Find the strain along [0001] under uniaxial stress at which Zn4CdSe4S (R3m) has a volume per atom of 24.13 Å³, within 0.02 Å³. The runs use PBE in VASP. Runs are possible only at -1.5, -0.75, 0, +0.75 and +1.5 %.

Start at -0.75 %: the result is 23.96 Å³.

So far the result is too low, and stretching a crystal usually gives it more volume. This points to +0.75 %, which gives 24.14 Å³.

This is within the tolerance, and the search stops here, after two runs.